**Locating the biaxial strain in the (001) plane that yields a desired minimum direct gap for CsPbF3 (cubic perovskite)**

For CsPbF3 (cubic perovskite), we vary the biaxial strain in the (001) plane until the minimum direct gap matches 2.77 eV to within 0.02 eV, calculated with PBE in GPAW. Runs can be carried out only at -1.5, -0.75, 0, +0.75 and +1.5 %, with no intermediate settings.

At 0 %, the initial calculation yields 2.88 eV. With the result above the target and only one point available, a run at +0.75 % tests the direction. It returns 2.91 eV. Since the value moved away from the target, the search turns to −0.75 %, which returns 2.80 eV. A linear estimate from the last two points places the target near −1.16 %. We run the closest setting, −1.5 %, and obtain 2.71 eV. The target of 2.77 eV is bracketed by the neighbouring settings −1.5 % and −0.75 %, and no setting lies in between. Of the two, −0.75 % comes closer with 2.80 eV, still outside the tolerance. Linear interpolation suggests about −1.00 %.